Goal: among 10 crystals of four elements, one with an effective hole mass of 2.0 mₑ, within 0.1 mₑ. The effective hole mass is calculated per candidate with revPBE+D3(BJ) in CP2K 2026.2. These calculations start from structures relaxed with PBE.

Previous calculations provide the minimum direct gap of each candidate. The table lists them.

| candidate | structure | minimum direct gap (eV) |
|---|---|---|
| SrMgTeO | Cmcm | 1.764 |
| LiGaSn2O6 | R3 | 2.034 |
| Na5SrCaP3 | I-4m2 | 0.899 |
| MgZnCd2Te4 | Cm | 1.089 |
| GaInSn2O6 | R3 | 1.525 |
| AlGaIn3P5 | Cm | 1.040 |
| SrCdTeO | Cmcm | 0.363 |
| AlGa2BAs4 | Pm | 0.612 |
| SrZnTeO | Cmcm | 1.430 |
| Al2GaIn2P5 | R3m | 1.021 |

Within crystals of four elements, earlier results show that the effective hole mass is mostly larger when the minimum direct gap is larger. Candidates are chosen with this in mind.

We start with Al2GaIn2P5 and obtain an effective hole mass of 0.2 mₑ.

The result falls short of the target. We pick a crystal with a larger minimum direct gap, SrMgTeO at 1.764 eV, and obtain 0.5 mₑ.

Since the value is below the target, the next choice is LiGaSn2O6, whose minimum direct gap is larger at 2.034 eV. The result is 2.1 mₑ.

This crystal meets the target of 2.0 mₑ, and the search stops here.